# Adjusting the share of Cu replaced by Pd to set the distance to the site's neighbours of Cu4Ag3Pt (Pmm2)

To determine at which share of Cu replaced by Pd the distance to the site's neighbours of Cu4Ag3Pt (Pmm2) comes to 2.7019 Å (within 0.0050 Å), we performed a series of EAM calculations with LAMMPS 22 Jul 2025. Runs can be carried out only at 0, 6.25, 12.5 and 25 %, with no intermediate settings.

A first calculation at 6.25 % gives a value of 2.7167 Å. Being too high, this value called for a second run to establish the direction, and at 0 % we find 2.6913 Å. No available setting reproduces 2.7019 Å within the tolerance. The results for the neighbouring settings 0 % and 6.25 % enclose the target, and the one for 0 %, 2.6913 Å, comes closest. Interpolating linearly between them places the target at about 2.6 %.